For CaH2 (Pnma), the biaxial strain in the (010) plane was sought at which the volume per atom equalled 10.98 Å³ to within 0.02 Å³. All runs used PBE+D3(BJ) in SIESTA 5.4.2. No runs could be made outside the settings -2.4, -1.6, -0.8 and 0 %.

A first calculation at 0 % returned 11.34 Å³. Because stretching a crystal usually gives it more volume, and because the value so far was too high, the search continued with -0.8 %. This run gave 11.21 Å³. The last two runs, joined by a straight line, indicated about -2.22 %. At -2.4 %, the closest available, the result was 10.97 Å³. The result met the target of 10.98 Å³ within the tolerance, so no further runs were made.

A complete log of the runs, in order of execution, follows.

```
strain (%),volume per atom (Å³)
0,11.34
-0.8,11.21
-2.4,10.97
```